Calculations with rev-vdW-DF2, performed in CP2K, are used to find the biaxial strain in the (0001) plane that brings the band gap of W4TeSe7 (P3m1) to 0.720 eV within 0.010 eV. The geometries were not relaxed in these calculations but had been optimized earlier with PBE+D3(BJ). The set of settings for which runs are possible is limited to -3, -1.5, 0, +1.5 and +3 %.

Starting at 0 %, the calculation yields 0.660 eV. The result falls short of the target. The direction of change cannot be inferred from one run alone, so a second run is made at -3 %. It gives 0.726 eV. The value of 0.726 eV at -3 % lies within the tolerance, so the search is concluded after two runs.